Task: find the pressure at which the minimum direct gap of MgO (rock salt) reaches 6.995 eV, within 0.020 eV. Calculations with HSE06@PBE in GPAW 26.7.0 answer this. Before the calculations, each structure was relaxed with r2SCAN. Runs are possible only at 0, 1.5, 3 and 6 GPa.

A first calculation at 0 GPa yields 6.632 eV. The opening run at the end of the available range fell short of the target. With one side excluded, 1.5 GPa is tried next. It gives 6.721 eV. A straight-line estimate gives about 6.1 GPa. The nearest setting, 6 GPa, yields 6.992 eV. The target is met within the tolerance, which ends the search.

All runs are collected in the following table in the order of execution.

| pressure (GPa) | minimum direct gap (eV) |
|---|---|
| 0 | 6.632 |
| 1.5 | 6.721 |
| 6 | 6.992 |